The search varies the pressure until the mean nearest-neighbour distance of Ga2CuAgSe4 (I-4) matches 2.39 Å within 0.01 Å, using PET-OMAD-S in UPET 0.3.1. Runs are possible at 0, 1.5, 3 and 6 GPa only.

Starting at 0 GPa, the calculation gives 2.43 Å. The value so far is too high. Since pressure usually brings the atoms closer together, the search moves to 3 GPa, which gives 2.39 Å. This result is close enough to 2.39 Å, and the search ends after two runs.